## Finding the pressure that gives H2C4SN (P2_1/c) the wanted minimum direct gap

Here the target is a minimum direct gap of 2.541 eV for H2C4SN (P2_1/c), within 0.010 eV, and the quantity we vary is the pressure. Calculations are done with rVV10 in the unnamed plane-wave code. Keep in mind that calculations are available only at 0, 1.5, 3, 4.5 and 6 GPa, so the answer has to be one of these settings.

A first run at 0 GPa gives 2.799 eV. Result of the first run, at an extreme setting: too high. Settings on one side are therefore excluded, and 1.5 GPa is run next. It gives 2.707 eV. A straight line through the last two runs reaches the target at about 4.2 GPa. The nearest available setting is 4.5 GPa, which gives 2.589 eV. Drawing a straight line through the last two results, we expect the target at about 5.7 GPa. The nearest setting we can use is 6 GPa, and it gives 2.540 eV. That is close enough to the target of 2.541 eV, and the search ends after four runs.

For reference, here are all the runs in the order they were carried out.

```
pressure (GPa)	minimum direct gap (eV)
0	2.799
1.5	2.707
4.5	2.589
6	2.540
```